### Finding the biaxial strain in the (001) plane that gives Zn2SeS (P-4m2) a chosen minimum optical phonon frequency

I want to find the biaxial strain in the (001) plane at which Zn2SeS (P-4m2) has a minimum optical phonon frequency of 84.57 cm⁻¹, within 0.50 cm⁻¹. For this I use PBEsol in VASP. My calculations are limited to the following settings: 0, +1.5, +3 and +4.5 %.

My first calculation is at 0 %. It gives 69.73 cm⁻¹. Since the first run sat at the edge of the range and fell short, I can only move in one direction. I take +1.5 % and obtain 74.13 cm⁻¹.

Drawing a straight line through the last two results, I expect the target near +5.1 %. I take the closest available setting, +4.5 %, and get 84.37 cm⁻¹. This is near enough to 84.57 cm⁻¹, and the search is finished.

The table below lists all the runs I have just described, in the order in which I made them.

| strain (%) | min. optical phonon at Γ (cm⁻¹) |
|---|---|
| 0 | 69.73 |
| 1.5 | 74.13 |
| 4.5 | 84.37 |